It was to be found which of 8 crystals that contain nitrogen reaches an effective electron mass of 1.313 mₑ, within 0.010 mₑ. For this, the candidates were calculated one at a time with LDA, using SIESTA. Before these calculations, the structures were relaxed with r2SCAN. For each candidate the minimum direct gap was known beforehand from earlier calculations, as shown in the following table.

```
candidate	structure	minimum direct gap (eV)
Y2AlIn3N6	Cm	0.52
YGa2N3	C2/c	1.64
Al3In2BN6	Cm	1.74
Si3GeSn2N8	Pm	1.89
MgGe2SnN4	Cm	1.45
Y6ScInN8	P2/m	0.38
ScAl3B4N8	Pm	2.31
YSc3In4N8	P3m1	1.13
```

For crystals that contain nitrogen, a larger minimum direct gap has been found in earlier results to go mostly with a larger effective electron mass. The choice was guided by this. A value of 0.268 mₑ was obtained for Al3In2BN6, the first candidate. Too low a result was obtained, and the next candidate, ScAl3B4N8, was picked for its larger minimum direct gap of 2.31 eV. Its result is 1.316 mₑ. The search ended with ScAl3B4N8: its value of 1.316 mₑ meets the target, after two runs.